**Finding the biaxial strain in the (0001) plane that gives Al2GaInSe6 (R3) a chosen mean nearest-neighbour distance**

Suppose we want the mean nearest-neighbour distance of Al2GaInSe6 (R3) to be 2.602 Å, within 0.003 Å. At which biaxial strain in the (0001) plane does this happen? We find out through calculations with PET-OMat-S, run in UPET 0.3.1. Only -1.2, 0, +1.2 and +2.4 % are available as settings for the runs, and any answer must be chosen from among them.

Our first calculation, at 0 %, yields 2.584 Å. With a value that is too low, we can use what physics tells us to pick the next setting. In this case stretching a crystal usually moves its atoms apart, which points toward +1.2 %, and that setting gives 2.602 Å. This is close enough to 2.602 Å to count as a match, so no further runs are needed. In total we made two runs.